The task is to find the biaxial strain in the (11-20) plane at which In3Ni2 (P-3m1) has a minimum optical phonon frequency of 108 cm⁻¹, to within 1 cm⁻¹. I use r2SCAN in the unnamed plane-wave code for the runs. Calculations can be run at -1, 0, +1 and +2 %, but not at values in between or beyond these.

The run at 0 % comes first and gives 112 cm⁻¹. This is too high. To learn which way to move, I run a second point at −1 %, which gives 113 cm⁻¹. The last change made things worse, so I switch to +1 % on the opposite side. The result is 109 cm⁻¹. The value is within the tolerance, which completes the search in three runs.